## Search over biaxial strain in the (001) plane for the in-plane stress of In4P3Cl3 (P-1)

For In4P3Cl3 (P-1), the biaxial strain in the (001) plane giving an in-plane stress of 1.27 GPa, within 0.10 GPa, was sought. The runs used PBE+D3(BJ) in VASP 6.6.1. Runs were available for -2, -1, +1 and +2 %, and only for these.

Starting at +1 %, the calculation returned 0.65 GPa. +2 % was run next and gave 1.24 GPa. It lay on the side indicated by physics, since more stretching needs more tensile stress and the value so far had been too low. The search ended here, since the result was within the tolerance.